Here is the question. At which biaxial strain in the (100) plane does the band gap of ZrSi2GeO8 (P2/m) reach 4.140 eV, within 0.007 eV? We answer it with PBE0@PBE calculations in GPAW. The structures were relaxed beforehand. That was done with PBE. The catch is that runs exist for -2, -1, 0, +1 and +2 % and for nothing in between.

Start with 0 %. The value comes out at 4.174 eV. The result is too high. We need a second point to see the trend. At +2 % we get 4.242 eV.

A linear estimate from the last two points puts the target near -1.0 %. We run at -1 %, the closest available setting. That gives 4.137 eV. That result falls inside the tolerance. The search ends here, with three runs in total.

Below is the full list of runs. Each row is one run, in the order it was made.

```
strain (%)	band gap (eV)
0	4.174
2	4.242
-1	4.137
```